## Finding the biaxial strain in the (001) plane at which HfSiO4 (F-43m) reaches a wanted maximum zone-centre phonon frequency without LO shift

This search targets a maximum zone-centre phonon frequency without LO shift of 1053 cm⁻¹ (within 1 cm⁻¹) for HfSiO4 (F-43m), varying the biaxial strain in the (001) plane. All runs use PBE in CP2K. Runs can be performed at -1, 0, +1 and +2 %, but not at any intermediate setting.

At 0 %, the first result is 1046 cm⁻¹.
The result falls short of the target, and with one point the direction is unclear. At +2 % we obtain 1032 cm⁻¹.
The last two runs suggest, on a straight line, a setting of about −1.0 %. We use −1 % and get 1053 cm⁻¹.
The result falls within the tolerance, and no further runs are needed.